The question is at what biaxial strain in its plane the band gap of ZrHfSe2S2 (single layer) reaches 0.42 eV, to within 0.02 eV. It is answered by calculations with PBE in VASP. Worth bearing in mind that runs are limited to -1, 0, +1 and +2 %.

A first calculation at 0 % comes out at 0.55 eV. As the value is too high and a single run gives no direction, the next run is at +1 %. It comes out at 0.66 eV. Drawing a straight line through the last two points puts the target near -1.2 %. We run the nearest available setting, -1 %, and get 0.42 eV. This meets the target of 0.42 eV to within the tolerance, and the search ends.

All runs so far, in the order they were made:

```
strain (%)  band gap (eV)
0                    0.55
1                    0.66
-1                   0.42
```